The aim was to identify the biaxial strain in the (11-20) plane at which YSc3O6 (R3) has a density of 4.215 g/cm³, within 0.010 g/cm³. To this end, PBE calculations were carried out with Quantum ESPRESSO. Only the settings 0, +1.5, +3 and +4.5 % could be sampled in the calculations.

The search was started at 0 %, where 4.242 g/cm³ was found. The value obtained so far was too high. Since stretching a crystal usually lowers its density, the search moved to +3 %, which gave 4.102 g/cm³. With the target between the values obtained at 0 % and +3 %, the setting +1.5 % was tried next, giving 4.170 g/cm³. Although the target of 4.215 g/cm³ is bracketed by the results for the neighbouring settings 0 % and +1.5 %, both deviate from it by more than the tolerance. The best agreement is found for 0 %, with 4.242 g/cm³. By linear interpolation, the target would be reached at roughly +0.6 %.